### Determination of the strain along [110] under uniaxial stress that sets the transverse strain of MgSnTeSe (P4/mmm)

For MgSnTeSe (P4/mmm), the strain along [110] under uniaxial stress is varied until the transverse strain equals 0.24 % within 0.02 %. Each run uses PBE in VASP. The available settings are restricted to -1.5, -0.75, +0.75 and +1.5 %.

Run 1 is made at +1.5 %. Result: -0.23 %. With the result too low, the search turns to the side indicated by physics: a crystal that is stretched in one direction usually shrinks across it. Accordingly, +0.75 % is run next and returns -0.12 %. A straight line through the two latest results gives about -1.70 %. The nearest setting that can be used is -1.5 %. It gives 0.24 %. The value is within the tolerance. The search ends.

The table below lists all runs described above in the order in which they were carried out.

| strain (%) | transverse strain (%) |
|---|---|
| 1.5 | -0.23 |
| 0.75 | -0.12 |
| -1.5 | 0.24 |